A surface energy of 0.51 J/m², within 0.01 J/m², is to be found among 11 films that contain arsenic. Calculations with PBEsol in CP2K 2026.2 are carried out for one candidate at a time.

The mean nearest-neighbour distance of each candidate is known from earlier calculations and is listed in the table below.

| candidate | crystal structure | film | mean nearest-neighbour distance (Å) |
|---|---|---|---|
| AlIn2As2P(010) | Imm2 | 12.5 Å | 2.5014 |
| YScAs2(110) | P4/mmm | 8.4 Å | 2.7565 |
| Hg2As3I(001) | C2/c | 16.6 Å | 2.6007 |
| GaIn2SbAs2(100) | Imm2 | 8.8 Å | 2.5663 |
| CoAgAs4(010) | P2_1/c | 6.0 Å | 2.3070 |
| CoNiAs2(001) | Pnnm | 5.4 Å | 2.3142 |
| YAsO4(110) | I4_1/amd | 5.0 Å | 1.8159 |
| AlAs(11-20) | wurtzite | 6.1 Å | 2.4564 |
| In6SbAs5(010) | Cm | 13.1 Å | 2.6630 |
| In3Sb2As(100) | I-4m2 | 4.5 Å | 2.7228 |
| NiAs(11-20) | NiAs type | 3.6 Å | 2.3199 |

The selection makes use of the observation, from earlier results for films that contain arsenic, that a larger mean nearest-neighbour distance is mostly accompanied by a lower surface energy.

The search begins with AlIn2As2P(010), and its surface energy is found to be 0.56 J/m².

To lower the result, a crystal with a larger mean nearest-neighbour distance is required, and GaIn2SbAs2(100), with 2.5663 Å, is selected. It gives 0.51 J/m².

The target of 0.51 J/m² is met within the tolerance, and the search among the crystals ends here.